### Identifying, among crystals that contain silicon, a crystal of given formation energy

The task is to find which of 9 crystals that contain silicon has a formation energy of -0.4384 eV/atom, within 0.1000 eV/atom. The formation energy is calculated for one candidate at a time with MACE-MPA-0 in MACE.

For each candidate, the volume per atom from earlier calculations is given in the following table.

| candidate | structure | volume per atom (Å³) |
|---|---|---|
| Si3Ge2SnC2 | Cm | 16.190 |
| HfSi2O6 | C2/c | 12.957 |
| BaAlSiH | P3m1 | 20.852 |
| VCo4Si10 | I4/mmm | 13.455 |
| Mg4SiPbO8 | F-43m | 11.144 |
| Ni2Pd2PtRuSi3 | Amm2 | 13.164 |
| HfWSi | half-Heusler | 19.462 |
| Mg3CdSiSnO8 | R3m | 11.452 |
| Si9Ge5 | Imm2 | 21.366 |

Within crystals that contain silicon, earlier results associate a larger volume per atom mostly with a higher formation energy, which guides the choice.

1. The search begins with Mg3CdSiSnO8, which gives -2.3383 eV/atom.
2. With the value too low, the next choice is Si3Ge2SnC2, whose volume per atom of 16.190 Å³ is larger. The calculation gives 0.2284 eV/atom.
3. The result is too high. The next candidate therefore has a smaller volume per atom: VCo4Si10, at 13.455 Å³, which gives -0.3861 eV/atom.

This lies within the tolerance, which identifies this crystal as the one sought.